Goal: a volume per atom of 11.89 Å³ (within 0.03 Å³) for AlGa4InN6 (Cm), to be reached by adjusting the biaxial strain in the (010) plane. All runs used PET-OMat-S in UPET 0.3.1. The runs were limited to -2, -1, 0, +1 and +2 %. No other settings were possible.

First run at +2 %: 12.59 Å³.

The value so far was too high. Since stretching a crystal usually gives it more volume, the next run used 0 %, on the side this pointed to, and gave 12.22 Å³.

The last two results, joined by a straight line, put the target near −1.8 %. The next run was at −2 %, the closest available, and gave 11.90 Å³.

The search ended here, since the result was inside the tolerance. Total: three runs.